Choice of thickness of a film with (11-20) faces for a required band gap in MgZnCdO3 (P3m1)

The band gap of MgZnCdO3 (P3m1) depends on the thickness of a film with (11-20) faces. Target: 2.77 eV, tolerance 0.02 eV. Each run is an HSE06@PBE calculation in GPAW. The crystal structures were relaxed beforehand with PBE. The run grid is fixed at 5, 6.7, 8.4 and 10.1 Å. Points between these settings cannot be run.

Run 1 at 5 Å gives 2.91 eV. Run one was made at an extreme setting and came out too high. That leaves settings on one side only. 8.4 Å is next, with a result of 2.57 eV. The target lies between the results at 5 Å and 8.4 Å. Next is 6.7 Å, between them. It gives 2.76 eV. That meets the target of 2.77 eV within the tolerance. No further runs are needed.